Picking out one of the films with (11-20) faces that contain sulfur by its electron affinity

We're looking among 11 films with (11-20) faces that contain sulfur for one with an electron affinity of 3.767 eV, give or take 0.090 eV. Each candidate is calculated with r2SCAN in VASP, one after the other. The table below lists the band gap for every candidate, taken from earlier calculations.

```json
[
  {"candidate": "CdZnS2(11-20)", "crystal structure": "P3m1", "film": "3.9 Å", "band gap (eV)": 3.1},
  {"candidate": "La2SO2(11-20)", "crystal structure": "P-3m1", "film": "4.0 Å", "band gap (eV)": 3.2},
  {"candidate": "MgHg2Te2S(11-20)", "crystal structure": "P3m1", "film": "4.5 Å", "band gap (eV)": 2.0},
  {"candidate": "BaS(11-20)", "crystal structure": "NiAs type", "film": "8.7 Å", "band gap (eV)": 2.6},
  {"candidate": "ZnS(11-20)", "crystal structure": "R3m", "film": "5.7 Å", "band gap (eV)": 3.2},
  {"candidate": "ZnCdSeS(11-20)", "crystal structure": "R3m", "film": "6.0 Å", "band gap (eV)": 2.2},
  {"candidate": "KInS2(11-20)", "crystal structure": "R-3m", "film": "7.9 Å", "band gap (eV)": 3.0},
  {"candidate": "Zn3SeS2(11-20)", "crystal structure": "P3m1", "film": "7.7 Å", "band gap (eV)": 2.8},
  {"candidate": "CsCrS2(11-20)", "crystal structure": "R-3m", "film": "7.3 Å", "band gap (eV)": 0.5},
  {"candidate": "Cd2HgS3(11-20)", "crystal structure": "P3m1", "film": "4.1 Å", "band gap (eV)": 2.1},
  {"candidate": "Hg5Te2S3(11-20)", "crystal structure": "R3m", "film": "8.8 Å", "band gap (eV)": 1.1}
]
```

The choice is guided by earlier results for films with (11-20) faces that contain sulfur, in which a larger band gap mostly came with a smaller electron affinity. Let's begin with ZnS(11-20). Its electron affinity is 3.215 eV. The value is below the target, so we move to BaS(11-20), with its smaller band gap of 2.6 eV. It gives 1.728 eV. Against what the rule of thumb suggests, BaS(11-20) takes us further from the target, which shows the band gap isn't the whole story. We're under the target, so the next candidate should have a smaller band gap. Hg5Te2S3(11-20) has 1.1 eV, and it comes out at 4.301 eV. Too high. We go to a larger band gap and take MgHg2Te2S(11-20), whose band gap is 2.0 eV. That gives 3.684 eV. This is close enough to the target of 3.767 eV, so the search can stop with this crystal.